The task is to find, among 15 crystals that contain oxygen, one whose electronic permittivity is 5.431 to within 0.200. Each candidate is calculated in turn with PBE in VASP 6.6.1. The table below lists the minimum direct gap of each candidate, taken from earlier calculations.

| candidate | structure | minimum direct gap (eV) |
|---|---|---|
| La2O3 | P-3m1 | 4.0 |
| Yb2SO | P4/mmm | 2.1 |
| LaNO4 | I4_1/amd | 3.4 |
| SiGeSn2O8 | Imm2 | 1.4 |
| Sr2HfTiO6 | Pmm2 | 2.9 |
| HfTiSi2O8 | I-4m2 | 2.6 |
| Ti2N2O | Cmc2_1 | 2.1 |
| ZrTiO4 | P-42_1m | 2.4 |
| Ta2O5 | Cmmm | 2.8 |
| NaHO | Cmcm | 2.8 |
| Ca2ZrTiO6 | I4/m | 2.9 |
| NaLiTa2O4 | P-3m1 | 1.6 |
| GeSiO3 | Amm2 | 2.9 |
| CsReO4 | I4_1/amd | 4.1 |
| SrBe3O4 | P-62c | 4.1 |

Earlier results for crystals that contain oxygen show that those with a larger minimum direct gap mostly have a lower electronic permittivity. We use this to guide the choice.

The search starts at ZrTiO4, and the electronic permittivity we obtain is 6.320.

Too high. We therefore choose Ca2ZrTiO6, with a larger minimum direct gap of 2.9 eV, and obtain 5.366.

This crystal is the one we were looking for, since its result lies within the tolerance of the target.